# Finding the share of In replaced by Ga that gives In4SbP3 (P-43m) a target formation energy

Goal: a formation energy of -0.248 eV/atom (tolerance 0.007 eV/atom) for In4SbP3 (P-43m), by adjusting the share of In replaced by Ga. Method: PBE in VASP 6.6.1. The available settings are limited to 0, 25, 50, 75 and 100 %, and I have no runs at any other value.

I started at 25 % and obtained -0.182 eV/atom. The value is above the target. To find the direction, I tried 0 %, which gave -0.163 eV/atom. The last step went the wrong way, so I ran 50 %, on the other side. It gave -0.208 eV/atom. The linear estimate from the two latest runs is 94 %. Taking the nearest setting, 100 %, I obtained -0.294 eV/atom. A straight line through the last two runs reaches the target at about 73 %. The nearest available setting is 75 %, which gave -0.243 eV/atom. The result lies within the tolerance of the target, so no further runs are needed.